Sought is the crystal among 11 crystals that contain cadmium with an effective electron mass of 0.194 mₑ, within 0.020 mₑ. The effective electron mass is calculated one candidate at a time with PBEsol in VASP. The calculations were based on structures previously relaxed with PBE.

Earlier calculations give the following values of minimum direct gap for the candidates.

```
candidate          minimum direct gap (eV)
CdGeN2 (P2_1/c)                        0.7
CdPbSeS (R3m)                          0.8
NbVZnCdO7 (P1)                         2.8
ZnCdSi2O6 (R3)                         2.9
HfCd2O4 (Pbam)                         1.3
CsCdIF2 (Pmmm)                         2.1
K6CdCl8 (Fm-3m)                        4.0
TiCd2O4 (Pbam)                         1.4
MgZn2CdO4 (P-42m)                      0.7
ZnCdGe2O6 (R3)                         1.7
ZnCdSn2O4 (Cm)                         1.2
```

Among crystals that contain cadmium, a larger minimum direct gap has mostly been found together with a larger effective electron mass in earlier calculations, and the search is guided accordingly.

1. An effective electron mass of 0.101 mₑ is obtained for CdGeN2, the first candidate.
2. The result is too low. CdPbSeS, whose minimum direct gap is larger at 0.8 eV, follows and gives 0.212 mₑ.

The crystal sought is thus identified after two runs.